At which biaxial strain in the (0001) plane does the density of states near the Fermi level of Zr2AlRh4Sb (R-3m) come to 0.369 states/eV per atom, within 0.005 states/eV per atom? I tried to answer this with PBEsol calculations in the unnamed plane-wave code. Only the following settings could be computed: -2, -1, 0, +1 and +2 %.

I started at −1 % and got 0.384 states/eV per atom. Too high, but a single run does not show which way the value moves. A second run at +1 % gives 0.455 states/eV per atom. That step went the wrong way, so I tried −2 %, on the other side. It gives 0.358 states/eV per atom. Here the search comes up empty. The results for −2 % and −1 %, two neighbouring settings, lie on either side of the target of 0.369 states/eV per atom, but both fall outside the tolerance. −2 % is the closer, giving 0.358 states/eV per atom, and a straight line between the two reaches the target near −1.6 %.